Ta3AlCo8 (R3m): density as controlled by pressure

Target: a density of 12.000 g/cm³ ± 0.030 g/cm³ for Ta3AlCo8 (R3m). The setting varied is pressure, and each run is a PBE calculation in GPAW. The available settings are limited to 0, 5, 10 and 15 GPa.

The first run, at 0 GPa, gives 11.515 g/cm³. The current value is too low, and pressure raises the density. The search therefore continued with 5 GPa, which produced 11.761 g/cm³. The last two runs, joined by a straight line, point to about 9.9 GPa. Taking the nearest available setting, 10 GPa, gives 11.988 g/cm³. The value is accepted, being within the tolerance, and the search ends.